The aim here is to find the biaxial strain in the (0001) plane at which K4ZnP2 (R-3m) has a minimum optical phonon frequency of 49.57 cm⁻¹, within 0.40 cm⁻¹. The minimum optical phonon frequency was calculated with PBEsol in the unnamed code. Only the settings 0, +1.5, +3 and +4.5 % are accessible in these calculations.

A first run at 0 % gives 52.43 cm⁻¹. Because the first run was made at an extreme setting and its value came out too high, the search can move in one direction only. With +3 %, the result is 46.89 cm⁻¹. A straight line through the last two runs reaches the target at about +1.5 %. The nearest available setting is +1.5 %, which gives 49.67 cm⁻¹. This is within the tolerance of the target, and the search ends here.

To make the procedure easier to follow, the runs described above are listed here in the order they were made.

| strain (%) | min. optical phonon at Γ (cm⁻¹) |
|---|---|
| 0 | 52.43 |
| 3 | 46.89 |
| 1.5 | 49.67 |